We want to find, among 12 crystals that contain tellurium, one with a degree of spin polarisation near the Fermi level of 46 %, give or take 3 %. Candidates are calculated one after another with LDA in FLEUR MaX-R8.1. Structures were not relaxed in these runs but taken from a prior relaxation with rev-vdW-DF2.

The following table lists the candidates together with their mean atomic mass, known beforehand.

| candidate | mean atomic mass (u) |
|---|---|
| CrTe2 (P-3m1) | 102 |
| VPtTe2Se2 (P2/m) | 110 |
| CeTe3 (Cmcm) | 131 |
| Cr2TeSe (P4mm) | 78 |
| Cr2SbTe2 (P6_3/mmc) | 96 |
| FeSbTe2S2 (P-6m2) | 83 |
| VGe2SbTe5 (P3m1) | 106 |
| MnNiTe2 (R3m) | 92 |
| TaFeTe2S2 (P-6m2) | 93 |
| FeTe (P4/nmm) | 92 |
| TaFeTe4 (P2/m) | 125 |
| V2SbTe2 (P6_3/mmc) | 96 |

In earlier work on crystals that contain tellurium, the degree of spin polarisation near the Fermi level has generally been higher where the mean atomic mass is higher, so we pick candidates with that in mind.

The search begins with VGe2SbTe5, giving 93 %.

Since the value is too high, a crystal with a lower mean atomic mass comes next. That is Cr2TeSe, at 78 u, and it yields 42 %.

The linear estimate from the last two results is a mean atomic mass of about 80 u. The closest remaining candidate is FeSbTe2S2, at 83 u, which gives 10 %.

With FeSbTe2S2, the result moves further from the target rather than closer, so the mean atomic mass alone cannot guide the search. We keep going. Since the value is too low, a crystal with a higher mean atomic mass comes next. That is CrTe2, at 102 u, and it yields 56 %.

The result is too high. Choosing a lower mean atomic mass, we take Cr2SbTe2, whose mean atomic mass is 96 u, and get 47 %.

This crystal is the one sought, which ends the search after five runs.